Searching crystals that contain magnesium for a crystal of given formation energy

Among 12 crystals that contain magnesium, find one with a formation energy of −2.41 eV/atom (tolerance 0.09 eV/atom). Calculations: MACE-MPA-0 in MACE 0.3.16, one candidate per run. The mean nearest-neighbour distance of every candidate is already known from previous calculations:

```
candidate,structure,mean nearest-neighbour distance (Å)
MgCr4Te8,R-3m,2.74
MgIn2O4,spinel,2.09
Mg2HgS3,P6_3mc,2.49
Mg2GeO4,I-42d,1.84
MgZnCdO3,C2/m,2.13
MgSn,Pmmn,3.04
MgCd5Se3S3,Pm,2.57
MgSiO3,R3c,1.82
MgGe2O5,P-1,1.84
MgZn4CdTe6,C2,2.71
Lu2MgSnO6,P4/mmm,2.07
Mg3Pb2As2O2,I4/mmm,2.49
```

Earlier results for crystals that contain magnesium show that a larger mean nearest-neighbour distance mostly goes with a higher formation energy, which guides the choice here.

1. First candidate Mg3Pb2As2O2, result −1.00 eV/atom.
2. Above the target. A smaller mean nearest-neighbour distance is tried with Mg2GeO4 (1.84 Å), which gives −2.45 eV/atom.

So this one matches −2.41 eV/atom, and the search ends here.